This brief records a search for the biaxial strain in the (110) plane that brings the density of V3As (Pm-3n) to 7.06 g/cm³, to within 0.01 g/cm³, using PBE as implemented in the unnamed code. The runs were restricted to 0, +0.5, +1 and +1.5 %, and no other settings can be evaluated.

Starting at 0 %, the value obtained is 7.14 g/cm³. At this stage the result is too high. It is known that stretching a crystal usually lowers its density. The search therefore moves to +0.5 %, where the value is 7.10 g/cm³.

A linear estimate from the last two results places the target near +1.00 %. At +1 %, the closest setting available, the value is 7.06 g/cm³. This meets the target within the tolerance. The search concludes after three runs.